We look for a crystal among 9 crystals that contain oxygen whose maximum zone-centre phonon frequency without LO shift is 792.0 cm⁻¹, to within 9.0 cm⁻¹. Each candidate is calculated in turn, using r2SCAN in the unnamed code.

Earlier calculations provide one mean nearest-neighbour distance per candidate. The table lists these values.

```
candidate          structure  mean nearest-neighbour distance (Å)
CaHf2SnO6               Amm2                                2.057
Ba3HfSn2O9             P-3m1                                2.239
LiTaO3      cubic perovskite                                2.128
NaBiO3                   R3c                                2.129
InAu7O4                 C2/m                                2.070
TiGeO4                P6_3mc                                1.743
VAg3O4                  C2/c                                1.912
Sr2ScRuO6              Fm-3m                                2.126
PbSb2O6                P-31m                                2.061
```

For crystals that contain oxygen, earlier results link the mean nearest-neighbour distance and the maximum zone-centre phonon frequency without LO shift. Where the mean nearest-neighbour distance is larger, the maximum zone-centre phonon frequency without LO shift is mostly lower. This guides the selection.

The calculation for TiGeO4 comes first. It yields 1052.6 cm⁻¹.

The target is lower than this result. A candidate with a larger mean nearest-neighbour distance is therefore chosen. CaHf2SnO6, at 2.057 Å, gives 795.4 cm⁻¹.

This matches the target of 792.0 cm⁻¹ within the tolerance. It is the crystal that was sought.